Task: find the strain along [001] under uniaxial stress that brings the volume per atom of Ba2TiSnO6 (P4/mmm) to 13.571 Å³. The result may deviate by 0.010 Å³. We compute with PET-MAD-S 1.6 in UPET. The search is limited to the settings 0, +1, +2 and +3 %.

We start at 0 %. The result is 13.430 Å³.

The value so far is too low. We know that stretching a crystal usually gives it more volume. The next setting is therefore +1 %. It gives 13.502 Å³.

A linear estimate puts the target at about +2.0 %. The closest setting we can use is +2 %. This yields 13.574 Å³.

This matches the target of 13.571 Å³ within the tolerance. The search ends after three runs.